r2SCAN calculations in GPAW, one candidate at a time, are used to find which of 8 crystals that contain indium has a density of 3.483 g/cm³ to within 0.300 g/cm³. Each candidate's mean atomic mass is known in advance, as follows:

\begin{tabular}{lrr}
\hline
candidate & structure & mean atomic mass (u) \\
\hline
AlInSbP & Pmm2 & 74 \\
InSb & P4/mmm & 118 \\
KInTeS & Pmm2 & 78 \\
Al2InAsP2 & I-4m2 & 51 \\
Al3In3As5P & P3m1 & 69 \\
InAgAu & half-Heusler & 140 \\
In3Cu2Au2Sn & Pmm2 & 123 \\
LaInAg2 & Heusler & 117 \\
\hline
\end{tabular}

In earlier results for crystals that contain indium, mean atomic mass and density mostly rise together: a higher mean atomic mass goes with a higher density. The next candidate is chosen on that basis.

1. First candidate: Al3In3As5P, density 4.575 g/cm³.
2. Above target. Next is Al2InAsP2, with a lower mean atomic mass of 51 u: 3.684 g/cm³.

This crystal matches the target within the tolerance, which ends the search after two runs.